## Status of the search among films that contain zinc for a wanted band gap

The question is which of 11 films that contain zinc has a band gap of 5.029 eV, within 0.100 eV. I answer it by calculating the candidates one after another with PBE in VASP. I start from earlier calculations, which give the mean nearest-neighbour distance for every candidate:

```
candidate          crystal structure                     film  mean nearest-neighbour distance (Å)
Li2Zn3Cd(111)                      –  11 Å, Cd at the surface                               2.6626
Mg3ZnO4(110)                  P4/mmm                    4.3 Å                               2.1188
CaZnF4(001)                   I4_1/a                    8.4 Å                               2.0055
MgZn(100)                       Pmmn                    4.7 Å                               2.7563
ScZn2(001)                  I4_1/amd                    5.9 Å                               2.7405
MgZnSeS(11-20)                   R3m                    8.1 Å                               2.3813
SrZn2Sb2(11-20)                P-3m1                    6.8 Å                               2.8074
ZnSe(10-10)                 wurtzite                   14.0 Å                               2.4410
ZnCu4(110)                      I4/m                   12.3 Å                               2.5270
Zn3Cd2SeS4(11-20)                R3m                    4.0 Å                               2.3453
ZnNi2Cu(110)                 Heusler                    6.1 Å                               2.4451
```

Among films that contain zinc, earlier results show that a larger mean nearest-neighbour distance mostly goes with a smaller band gap. I let this guide which candidate to try. First I calculated ZnNi2Cu(110), and the band gap is 0.000 eV. The value is too low. So the next pick is CaZnF4(001), whose mean nearest-neighbour distance is smaller, at 2.0055 Å. It gives 4.981 eV. With this result, I have found the crystal I was looking for, after two runs.